# Finding the biaxial strain in the plane normal to [001] that gives Te (P3_121) a chosen shortest interatomic distance

Here the shortest interatomic distance of Te (P3_121) should come out at 2.842 Å, within 0.002 Å. The unknown is the biaxial strain in the plane normal to [001]. We search for it with r2SCAN runs in the unnamed code. Bear in mind that the runs are limited to -2.35, 0, +0.17 and +3.84 %.

At 0 %, the starting point, the value is 2.827 Å. That is too low. One run cannot show which way to go, so we try a second setting, at -2.35 %. It gives 2.841 Å. This is within the tolerance, so the search ends.